The goal is a band gap of 1.393 eV, within 0.060 eV. The candidates are 11 crystals that contain arsenic. We compute them one by one using r2SCAN+D3(BJ) in VASP. The atoms were not relaxed in these runs. That step had been done before, with PBEsol. For each candidate, the mean atomic mass is already known. Here it is:

| candidate | structure | mean atomic mass (u) |
|---|---|---|
| In2AsP | R3m | 84 |
| AlGa4As5 | I-4 | 68 |
| Al2In2Bi2AsP | Cmm2 | 101 |
| Al2Ga2As3P | Cm | 56 |
| GaInAsP | R3m | 73 |
| Al5GaSb3As3 | Pm | 66 |
| MgSnAs2 | R3m | 73 |
| Ga3InAs4 | Amm2 | 78 |
| AlInSbAs | P3m1 | 85 |
| Al2In3As4P | Cm | 73 |
| Al3SbAs2 | P3m1 | 59 |

For crystals that contain arsenic, a higher mean atomic mass mostly goes with a smaller band gap. That is what earlier results show. So it guides which candidate we pick.

Take Al2In2Bi2AsP first. It gives 0.000 eV. The result is too low, so the next mean atomic mass should be lower. Al3SbAs2 has 59 u. It gives 1.076 eV. Below target. We go to Al2Ga2As3P, with its lower mean atomic mass of 56 u, and get 1.496 eV. Start with the rule that guided the search. Combined with our results, it says the mean atomic mass should lie between 56 u and 59 u. Then compare that with the candidates still untried. There is no overlap. The nearest we came was 1.496 eV, for Al2Ga2As3P. So we stop here without finding the crystal we wanted.